This section finds the biaxial strain in the (001) plane at which the mean nearest-neighbour distance of Lu2NbAlO7 (Cm) comes to 1.8837 Å, within 0.0004 Å, using calculations with r2SCAN in VASP. Calculations are available only at -0.8, 0, +0.8 and +1.6 %.

Starting at 0 %, the result is 1.8780 Å. The value found up to this point is too low. Stretching a crystal usually moves its atoms apart, so the search moves to +0.8 %, where the result is 1.8809 Å. By a linear estimate from the last two runs, the target lies at about +1.57 %. The closest setting that can be used is +1.6 %, and it gives 1.8834 Å. This meets the target of 1.8837 Å within the tolerance, which ends the search.